The question here is at which share of Mg replaced by Al the lattice parameter c of Mg (hcp) comes to 5.093 Å, to within 0.020 Å. Calculations with MEAM in LAMMPS 22 Jul 2025 are used to find it. Keep in mind that runs are possible at 0, 25, 50, 75 and 100 % and at no other settings.

A first run at 0 % gives a value of 5.197 Å. Too high at the first, end-of-range setting. That leaves settings on one side only. The next, 25 %, gives 5.080 Å. With this, the target of 5.093 Å is met within the tolerance, and we stop.